PET-OMAD-S calculations in UPET 0.3.1 are used to find the biaxial strain in the (001) plane at which Al4Bi2O9 (Pbam) has a density of 6.125 g/cm³, to within 0.010 g/cm³. The available settings are -1, 0, +1 and +2 %, and no runs can be made at other values.

Initial setting 0 % gives 6.218 g/cm³. So far the result is too high. Because stretching a crystal usually lowers its density, the search moves to +1 %. The result there is 6.127 g/cm³. That is near enough to 6.125 g/cm³, so the search ends after two runs.